Among 10 crystals of space group I-4 that contain oxygen, we look for one with an elastic constant C12 of 123 GPa within 7 GPa. The elastic constant C12 is calculated for one candidate at a time with MACE-MPA-0 in MACE. We list the mean nearest-neighbour distance of the candidates in the table below. The values are taken from earlier calculations.

```json
[
  {"candidate": "Cd4SiSnO8", "mean nearest-neighbour distance (Å)": 1.935},
  {"candidate": "MgCu4O5", "mean nearest-neighbour distance (Å)": 1.965},
  {"candidate": "TiSiO4", "mean nearest-neighbour distance (Å)": 1.664},
  {"candidate": "BPO4", "mean nearest-neighbour distance (Å)": 1.483},
  {"candidate": "Al2AsPO8", "mean nearest-neighbour distance (Å)": 1.644},
  {"candidate": "ScTaGe2O8", "mean nearest-neighbour distance (Å)": 1.847},
  {"candidate": "AlPO4", "mean nearest-neighbour distance (Å)": 1.573},
  {"candidate": "ZrSiGeSnO8", "mean nearest-neighbour distance (Å)": 1.799},
  {"candidate": "YV2BiO8", "mean nearest-neighbour distance (Å)": 1.866},
  {"candidate": "GaPO4", "mean nearest-neighbour distance (Å)": 1.596}
]
```

Among crystals of space group I-4 that contain oxygen, a larger mean nearest-neighbour distance mostly goes with a higher elastic constant C12. This is known from earlier results. We use it to choose the next candidate. The search starts with Cd4SiSnO8, which gives 66 GPa. This result is too low, so the next candidate should have a larger mean nearest-neighbour distance. It is MgCu4O5, with a mean nearest-neighbour distance of 1.965 Å, and gives 119 GPa. This value is within the tolerance. The search ends with this crystal, after two runs.